# Searching among crystals of space group Imm2 for a wanted formation energy

The task is to pick, from 12 crystals of space group Imm2, the one whose formation energy is -0.5103 eV/atom within 0.0800 eV/atom. We work through the candidates one by one, using r2SCAN+D3(BJ)-ATM in the unnamed plane-wave code. Before we start, it helps to look at the volume per atom of each candidate, which is known from earlier calculations.

\begin{tabular}{lr}
\hline
candidate & volume per atom (Å³) \\
\hline
NaLaZr2O6 & 13.4 \\
Ga5SbAs4 & 23.6 \\
NbIrRu2O8 & 10.8 \\
MgZn4O5 & 11.7 \\
Nb2AsP & 16.6 \\
TiV2RuO8 & 10.1 \\
Zr3SnS8 & 22.8 \\
W3SnS8 & 19.5 \\
Mg2Zn2CdSe5 & 25.0 \\
Al2Ga2InN5 & 11.7 \\
Al2Ga2InP5 & 21.2 \\
Al5SbAs4 & 23.8 \\
\hline
\end{tabular}

For crystals of space group Imm2, earlier results suggest that a larger volume per atom usually goes with a higher formation energy. This helps us decide which candidate to try.

Our first calculation is for W3SnS8, with a result of -0.6499 eV/atom.

Since the value falls short, we look for a larger volume per atom. Al2Ga2InP5 has 21.2 Å³, and its result is -0.5593 eV/atom.

This is within the tolerance of the target, so this crystal is the one we were looking for.